For Ge (diamond), the shortest interatomic distance should be 2.504 Å, within 0.001 Å. Which uniaxial strain along x gives this? PBE calculations in the unnamed code are used to find out. We can run the calculation at -0.9, 0, +0.3, +1.08 and +1.66 % only.

First run: 0 %. Result: 2.495 Å. The result is too low. Recall that stretching a crystal usually moves its atoms apart. We therefore try +1.08 % and get 2.504 Å. This is within the tolerance of the target value. We stop here after two runs.